**Identification of a crystal with a given band gap among crystals of space group C2/m**

Among 8 crystals of space group C2/m, we seek a crystal whose band gap equals 1.896 eV to within 0.080 eV. Candidates are calculated one after the other with r2SCAN+D3(BJ), using the unnamed plane-wave code. The crystal structures had previously been relaxed with PBE.

For all candidates the mean atomic mass is available in advance. It is listed below.

```
candidate     mean atomic mass (u)
GeO2                          34.9
Ba2Hg3Pd7O14                  71.0
In2O3                         55.5
Sc2InN3                       41.1
Sc2AlN3                       26.5
Ta7NbC8                       91.0
HfTi3O8                       37.5
Sb4Te3Se3                    110.7
```

Within crystals of space group C2/m, those with a higher mean atomic mass have in earlier results mostly shown a smaller band gap. The next candidate is chosen with this in mind.

For HfTi3O8, the first candidate, the calculation gives 2.281 eV. The value lies above the target. Choosing a higher mean atomic mass, the next candidate is In2O3 at 55.5 u, giving 1.280 eV. Joining the two most recent results by a straight line indicates a mean atomic mass of about 44.4 u. Among those left, Sc2InN3 (41.1 u) lies nearest and gives 1.866 eV. This crystal is therefore the one sought, and the search ends.